## Searching crystals of space group P3_221 for a chosen band gap

Let's find which of 8 crystals of space group P3_221 reaches a band gap of 2.5 eV, within 0.2 eV. The band gap of each candidate comes from PBE+D3(BJ) in CP2K, one at a time. So before starting, here is the mean nearest-neighbour distance of each candidate, as found in earlier calculations.

| candidate | mean nearest-neighbour distance (Å) |
|---|---|
| GeSe2 | 2.4055 |
| Se | 2.4628 |
| GeS2 | 2.2478 |
| AlSbO4 | 1.7911 |
| Te | 2.9354 |
| AlPO4 | 1.5780 |
| GeTe2 | 2.6749 |
| AlAsO4 | 1.7200 |

We can lean on what is known for crystals of space group P3_221. There, those with a larger mean nearest-neighbour distance have mostly shown a smaller band gap, and this guides the choice. Let's begin with AlAsO4. Its band gap is 3.8 eV. Since that's too high, we look for a larger mean nearest-neighbour distance. For AlSbO4 the mean nearest-neighbour distance is 1.7911 Å, and the result is 2.4 eV. This is close enough to the target of 2.5 eV, so the search can stop with this crystal.